Using LDA in CP2K, we looked for the pressure at which the lattice parameter a of ZrO2 (fluorite) comes to 4.980 Å, allowing a deviation of 0.004 Å. The available runs are restricted to 0, 4, 8, 12 and 16 GPa, and intermediate settings were not computed.

At 0 GPa, the starting point, the result is 5.025 Å. Given that pressure usually shortens the lattice parameters, a value that is too high points toward 4 GPa, and the run there gave 5.001 Å.

A straight line through the last two runs reaches the target at about 7.5 GPa. The nearest available setting is 8 GPa, which gives 4.979 Å. The result falls within the tolerance, so no further runs are needed. In total the search took three runs.